Which pressure gives Zn2PI (R3m) a lattice parameter a of 4.029 Å? A deviation of up to 0.002 Å is accepted. The lattice parameter a is calculated with PBEsol in VASP. The choice of setting is limited to 0, 0.5, 1 and 1.5 GPa.

We start at 0.5 GPa and get 4.019 Å. Current value: too low. Because pressure usually shortens the lattice parameters, we move to 0 GPa. Result: 4.030 Å. Close enough to the target of 4.029 Å. The search ends after two runs.